# Onset of strong absorption among crystals that contain oxygen

Among 12 crystals that contain oxygen, one is sought whose onset of strong absorption equals 5.161 eV, to within 0.300 eV. Candidates are calculated one after another with HSE06, using VASP 6.6.1.

Earlier calculations provide the band gap of each candidate, as listed in the following table.

<table>
<tr><th>candidate</th><th>band gap (eV)</th></tr>
<tr><td>LiNbO3 (P4mm)</td><td>3.491</td></tr>
<tr><td>VAuO3 (R-3)</td><td>1.575</td></tr>
<tr><td>MgSiO3 (Cmcm)</td><td>7.088</td></tr>
<tr><td>AlCuO2 (P6_3/mmc)</td><td>3.491</td></tr>
<tr><td>Ti2SnPbO6 (I4mm)</td><td>2.397</td></tr>
<tr><td>Li3TaO4 (I-43m)</td><td>6.077</td></tr>
<tr><td>Ba2TaBiO6 (C2/m)</td><td>3.534</td></tr>
<tr><td>Mg4ZnSnO6 (P-3m1)</td><td>0.847</td></tr>
<tr><td>Rb2KNb3O9 (P3m1)</td><td>4.102</td></tr>
<tr><td>VCuO3 (R-3)</td><td>1.693</td></tr>
<tr><td>HfGeO3 (cubic perovskite)</td><td>2.642</td></tr>
<tr><td>BeO (P4_2/mnm)</td><td>9.200</td></tr>
</table>

For crystals that contain oxygen, the band gap and the onset of strong absorption have been found to rise together in most cases, which informs the selection of the next candidate.

For Li3TaO4, the first candidate, the onset of strong absorption is found to be 6.823 eV. Since the value exceeds the target, the search turns to a crystal with a smaller band gap, namely Rb2KNb3O9 (4.102 eV). The result is 5.032 eV. This crystal thus satisfies the condition of the search, which ends here.